Using PBEsol in VASP 6.6.1, we look for the biaxial strain in the (0001) plane that brings the mean nearest-neighbour distance of NaTaN2 (R-3m) to 2.231 Å, within 0.002 Å. We restrict the search to 0, +1.5, +3 and +4.5 %, since these are the only settings at which a run is possible.

Our first setting is +4.5 %. It gives 2.247 Å.

So far the result is too high. We know that stretching a crystal usually moves its atoms apart. This points us to +3 %, and the run there gives 2.231 Å. This result meets the target within the tolerance, and the search ends.